Setting the biaxial strain in the (0001) plane so that CuRhO2 (R-3m) has the required density

Find the biaxial strain in the (0001) plane that brings the density of CuRhO2 (R-3m) to 7.06 g/cm³ within 0.01 g/cm³. Calculations use PET-OMAD-S in UPET 0.3.1. Restrict the search to 0, +1.2, +2.4 and +3.6 %, since these are the only settings at which runs can be carried out.

Starting at 0 %, the calculation gives 7.16 g/cm³. So far the result is too high, and stretching a crystal usually lowers its density. This points to +1.2 %, where we obtain 7.06 g/cm³. The result agrees with the target of 7.06 g/cm³ within the tolerance, so no further runs are needed.